The aim is to find, among 10 crystals of 5 elements, a crystal with a band gap of 4.3 eV, allowing 0.1 eV. Calculations with r2SCAN in GPAW are done for one candidate after another. The known mean atomic mass of each candidate is shown below.

```
candidate            mean atomic mass (u)
ZnAlInTe2S2 (C2)                       75
Zn2Cu2SiSn3P8 (C2)                     56
Li4Mg2Sn2SeS7 (P1)                     39
BaNaTiNbO6 (F-43m)                     40
Zn3CdTeSe2S (Cm)                       78
Tl2SnBiAsS6 (P3)                       91
ScTaSiGeO8 (I-4m2)                     38
In6Ni2CuAg3Au3 (R3)                   119
ZnCdSnPbAs4 (I-4)                     100
BeCu2GeTe2Se2 (C2)                     78
```

The choice of candidates is guided by earlier results for crystals of 5 elements, in which a higher mean atomic mass usually came with a smaller band gap.

1. For Zn3CdTeSe2S, the first candidate, the calculated band gap is 1.3 eV.
2. Being below the target, this result leads us to Li4Mg2Sn2SeS7, which has a lower mean atomic mass of 39 u. The calculation returns 2.9 eV.
3. As the value is too low, the next candidate should have a lower mean atomic mass. For ScTaSiGeO8, with 38 u, the calculation gives 4.3 eV.

That crystal meets the target within the tolerance, so the search concludes here, having taken three runs.